Locating the biaxial strain in the (0001) plane that yields a desired in-plane stress for ZnCdTeSe (P3m1)

This section locates the biaxial strain in the (0001) plane at which the calculated in-plane stress of ZnCdTeSe (P3m1) equals −0.368 GPa, within 0.080 GPa. All runs use PBEsol in GPAW 26.7.0. Only the settings -1, -0.5, +0.5 and +1 % are admissible for the calculations.

The search begins at +0.5 %, with a result of 0.408 GPa. −0.5 % is chosen next because the value is too high and more stretching needs more tensile stress. This run gives −0.423 GPa. No further adjustment is required, as this result meets the tolerance.